We ask which of 12 crystals of space group I4/mmm has a mean nearest-neighbour distance of 2.2535 Å, within 0.0400 Å. The mean nearest-neighbour distance is calculated with MACE-MPA-0 in MACE, one candidate at a time.

For every candidate, the mean atomic mass is known in advance and is given in the following table.

```json
[
  {"candidate": "Sc2FeGe2Sn4", "mean atomic mass (u)": 85.1},
  {"candidate": "Fe2Pd3Pt2", "mean atomic mass (u)": 117.3},
  {"candidate": "Sc2BC2", "mean atomic mass (u)": 24.9},
  {"candidate": "TaNiSi2", "mean atomic mass (u)": 74.0},
  {"candidate": "NaAgS", "mean atomic mass (u)": 54.3},
  {"candidate": "GaPb2", "mean atomic mass (u)": 161.4},
  {"candidate": "TlCu2S2", "mean atomic mass (u)": 79.1},
  {"candidate": "EuRh2Si2", "mean atomic mass (u)": 82.8},
  {"candidate": "Pt", "mean atomic mass (u)": 195.1},
  {"candidate": "Ba4NbRuPb2O12", "mean atomic mass (u)": 67.5},
  {"candidate": "Sc5In2N7", "mean atomic mass (u)": 39.5},
  {"candidate": "LuNi2B2C", "mean atomic mass (u)": 54.3}
]
```

Among crystals of space group I4/mmm, a higher mean atomic mass has mostly gone together with a larger mean nearest-neighbour distance in earlier results, and the search makes use of this. A first calculation on TlCu2S2 yields 2.5579 Å. Since the value is too high, we move to a crystal with a lower mean atomic mass, namely Sc5In2N7 at 39.5 u. Its result is 2.2465 Å. That crystal meets the target within the tolerance, so the search concludes here, having taken two runs.